Tuning the volume per atom of LaOs4Sb12 (Im-3) by pressure

The aim here is to find the pressure at which the volume per atom of LaOs4Sb12 (Im-3) reaches 22.8 Å³, within 0.1 Å³. The calculations use PET-OMAD-S in UPET 0.3.1. Calculations were possible only at 0, 2, 4, 6 and 8 GPa.

The search begins at 0 GPa, with a result of 23.7 Å³. The value so far is too high. Since pressure lowers the volume per atom, the next setting should lie on the side that corrects this, so we try 2 GPa, which gives 23.2 Å³. From the last two runs, a linear estimate gives about 3.6 GPa. We take the nearest available setting, 4 GPa, and obtain 22.8 Å³. That is close enough to the target of 22.8 Å³, and the search stops after three runs.